The goal is to find, among 13 crystals that contain nitrogen, one with an elastic constant C44 of 136.27 GPa ± 6.00 GPa. Each candidate is calculated with PBEsol in VASP. Previous calculations provide the formation energy of every candidate, as listed below.

\begin{tabular}{lrr}
\hline
candidate & structure & formation energy (eV/atom) \\
\hline
Al4PN3 & R3m & -1.03 \\
Al2GaN3 & I-4m2 & -1.20 \\
HgNO3 & R3m & -0.25 \\
LaN & P6\_3/mmc & -1.36 \\
YSc2GaN4 & I4/mmm & -1.45 \\
Zr3N4 & Fd-3m & -1.66 \\
Zr4C3N & Pm-3m & -1.23 \\
MgSiN2 & I-42d & -1.29 \\
Hf2CN & P4/mmm & -1.57 \\
Sc2InBiN4 & P4/mmm & -0.67 \\
ScInN2 & P4/nmm & -0.94 \\
TiNb3CN3 & R3m & -1.27 \\
Al4P3N & R3m & -0.56 \\
\hline
\end{tabular}

For crystals that contain nitrogen, earlier results link a higher formation energy to a lower elastic constant C44 in most cases. This trend guides which candidate is tried next.

1. For TiNb3CN3, the first candidate, the calculated elastic constant C44 is 208.59 GPa.
2. Since the value is too high, we choose Sc2InBiN4, whose formation energy is higher at -0.67 eV/atom. The result is 84.15 GPa.
3. A straight line through the two latest results suggests a formation energy of about -0.92 eV/atom. The next run is for ScInN2, at -0.94 eV/atom, and gives 134.77 GPa.

This crystal matches the target of 136.27 GPa, and the search ends after three runs.